The task is to find, among 12 crystals that contain zirconium, a crystal whose density is 5.66 g/cm³ to within 0.30 g/cm³. Candidates are computed one by one with SevenNet-0 in SevenNet 0.13.0.

We already have the mean atomic mass for all candidates. These values are listed here.

```
candidate,structure,mean atomic mass (u)
K2ZrZnO4,F-43m,37
ZrWC,P3m1,96
KZr2BiO6,Pmm2,53
ZrHfIn2Si2,P-3m1,93
ZrVMnOs,F-43m,97
Sr2ZrO4,I4/mmm,47
Zr2Nb4C3N3,P3m1,53
Zr3TiS8,Amm2,48
Zr3O,P6_322,72
CeZrNi4,F-43m,78
Zr3GeO8,R-3m,40
ZrHf2MoO8,Amm2,56
```

In earlier results for crystals that contain zirconium, candidates with a higher mean atomic mass have mostly had a higher density, which points the search in a useful direction.

We start with ZrWC, whose density comes out as 10.89 g/cm³. That is too high, so next we take a crystal with a lower mean atomic mass: Zr3TiS8, whose mean atomic mass is 48 u. It gives 4.01 g/cm³. Fitting a straight line to the last two results gives a mean atomic mass of about 60 u for the target. The best match left is ZrHf2MoO8, with 56 u, and it gives 8.29 g/cm³. To bring the value down, we pick KZr2BiO6, whose mean atomic mass of 53 u is lower. This yields 5.80 g/cm³. This result is within the tolerance of the target value, so the search stops, having needed four runs.